Strain along the line at right angles to a shortest lattice vector under uniaxial stress required for a given band gap of InSe (single layer)

Target: a band gap of 1.37 eV for InSe (single layer), within 0.01 eV. Variable: strain along the line at right angles to a shortest lattice vector under uniaxial stress. Method: PBE in GPAW. The available settings are restricted to -1.2, 0, +1.2 and +2.4 %.

The search starts at 0 %, which gives 1.45 eV.

Above target. To find the direction, the next run is made at +2.4 %, which gives 1.28 eV.

Fitting a straight line to the last two results puts the target near +1.1 %. The run is made at +1.2 %, the nearest available setting, and gives 1.37 eV.

The value is within the tolerance. The search ends.